This search covers 13 crystals of two elements and looks for a mean nearest-neighbour distance of 2.3341 Å within 0.0200 Å, using PBE as implemented in VASP for one candidate after another. Below is the mean atomic mass of each candidate, known before the search starts.

| candidate | structure | mean atomic mass (u) |
|---|---|---|
| V3S4 | P6_3/m | 40 |
| ZnSe | P6_422 | 72 |
| Ga2Te5 | I4/m | 111 |
| CuRh | Pmma | 83 |
| Ga2In3 | I4/mmm | 97 |
| PdGe | Pmma | 90 |
| NiGe | Pmmn | 66 |
| InP | rock salt | 73 |
| Co2Ir | I4/mcm | 103 |
| Sc2C | R-3m | 34 |
| HfB | rock salt | 95 |
| Cr3Fe | Fm-3m | 53 |
| HfMo | Cmmm | 137 |

To pick candidates we lean on earlier results for crystals of two elements: those with a higher mean atomic mass mostly have a larger mean nearest-neighbour distance.

1. For Ga2In3, the first candidate, the mean nearest-neighbour distance is 3.0865 Å.
2. Too high. The next candidate is Sc2C, with a lower mean atomic mass of 34 u, and it gives 2.2870 Å.
3. The linear estimate says a mean atomic mass of about 38 u. We pick V3S4, whose mean atomic mass of 40 u is the closest available, and obtain 2.3421 Å.

Target reached: V3S4 comes out at 2.3421 Å, close enough to 2.3341 Å.